The aim here is to find the biaxial strain in the (001) plane at which the density of CdTe (zinc blende) reaches 5.766 g/cm³ within 0.007 g/cm³, using PET-OMAD-S calculations in UPET. Runs are available at -1.5, 0, +1.5 and +3 % and at no other settings, which means the setting in question can only be one of these.

Starting at -1.5 %, the calculation gives 5.877 g/cm³.

It is known that stretching a crystal usually lowers its density. With the current value too high, this pointed the search toward 0 %, and the run there gave 5.815 g/cm³.

From a straight line through the last two runs, the target should be reached at about +1.2 %. The next run is therefore made at +1.5 %, the nearest setting available, and gives 5.765 g/cm³.

After three runs, the setting +1.5 % gives 5.765 g/cm³ and thus meets the target of 5.766 g/cm³.